**Screening crystals that contain tin for a target mean nearest-neighbour distance**

We screen 11 crystals that contain tin for a mean nearest-neighbour distance of 2.365 Å, within 0.020 Å, calculating one candidate after another with PBE+D3(BJ) in the unnamed plane-wave code.

The table lists the known mean atomic mass of every candidate.

| candidate | structure | mean atomic mass (u) |
|---|---|---|
| Sn2TeSeS2 | P3m1 | 85 |
| SnSO | P4/nmm | 56 |
| SnTeS | P2_1/m | 93 |
| TiWSnSe6 | Cm | 92 |
| SiSnS4 | P-4m2 | 46 |
| VMo2SnS8 | P-6m2 | 52 |
| HfSnSeS3 | C2/m | 79 |
| GeSn3S8 | I-42m | 57 |
| ZnSnO2 | Imma | 54 |
| TaSnS4 | P2/m | 71 |
| WSnTe2S2 | Cm | 104 |

In crystals that contain tin, earlier results link a higher mean atomic mass mostly to a larger mean nearest-neighbour distance. This trend guides which candidate comes next. The first candidate is TiWSnSe6, with a mean nearest-neighbour distance of 2.569 Å. Too high, so we move to a lower mean atomic mass: HfSnSeS3, with 79 u, gives 2.572 Å. The rule of thumb fails for HfSnSeS3, whose result moved away from the target. So the mean atomic mass alone does not determine the outcome. The search continues. To lower the result, GeSn3S8 is chosen for its lower mean atomic mass of 57 u. It gives 2.354 Å. With the target of 2.365 Å met within tolerance, this crystal ends the search. In total, three runs were made.